**Searching crystals that contain potassium for a given minimum direct gap**

This section searches 9 crystals that contain potassium for a minimum direct gap of 1.15 eV, with a tolerance of 0.10 eV. We compute the minimum direct gap of one candidate after another with PBEsol in VASP 6.6.1.

Earlier calculations give the volume per atom of each candidate, as the following table lists.

```
candidate     structure  volume per atom (Å³)
KLaAu4O8            I-4                 13.99
CsKPb2I6         P4/mmm                 48.90
KLi4NbO5            P-1                 10.80
KScZr2O6           Amm2                 13.95
K2AuCl3           P-3m1                 26.10
KZnInH6           P-6m2                 14.81
KNaZrN2           P-4m2                 19.39
K2Li8NbSbO10         P1                 10.81
KLi2InF6          Fm-3m                 18.03
```

The choice of the next candidate follows a trend seen in earlier results for crystals that contain potassium: a larger volume per atom mostly comes with a smaller minimum direct gap.

A first calculation, for KLi4NbO5, returns 4.05 eV.

Too high a value calls for a larger volume per atom. With 26.10 Å³, K2AuCl3 fits, and its calculation yields 1.31 eV.

The value lies above the target. We therefore choose CsKPb2I6, with a larger volume per atom of 48.90 Å³, and obtain 1.20 eV.

Here the result agrees with the target of 1.15 eV, which identifies this crystal as the one sought.